Screening crystals of space group Amm2 for density

The task is to find a crystal with a density of 5.502 g/cm³, within 0.400 g/cm³, among 10 crystals of space group Amm2. The density of each candidate is computed separately with PBEsol in CP2K.

The candidates and their known mean atomic masses:

| candidate | mean atomic mass (u) |
|---|---|
| Al2Ga2Sb3P | 73.7 |
| BaCaTi2O6 | 36.9 |
| Al2B2PN3 | 18.6 |
| ZrTi3Si8 | 38.3 |
| Al2B2SbN3 | 29.9 |
| NiIrGe | 107.8 |
| Al2B2AsN3 | 24.1 |
| La2Hg3Pt3 | 183.1 |
| SrTiO3 | 36.7 |
| Ni3PtSi2Ge2 | 71.6 |

Earlier results for crystals of space group Amm2 show that those with a higher mean atomic mass mostly have a higher density. This guides the choice of the next candidate.

We begin with Al2B2PN3 and obtain 3.090 g/cm³. The result is below target, so a higher mean atomic mass is called for. ZrTi3Si8 has 38.3 u and comes out at 4.320 g/cm³. Drawing a straight line through the last two points gives a target mean atomic mass of about 57.2 u. The candidate closest to this is Ni3PtSi2Ge2, with 71.6 u. It yields 9.062 g/cm³. The search stops here after three runs. The rule and the data collected up to this point place the mean atomic mass of the wanted crystal between 38.3 u and 71.6 u, and none of the remaining candidates falls in that range. Of all results, ZrTi3Si8's value of 4.320 g/cm³ came closest.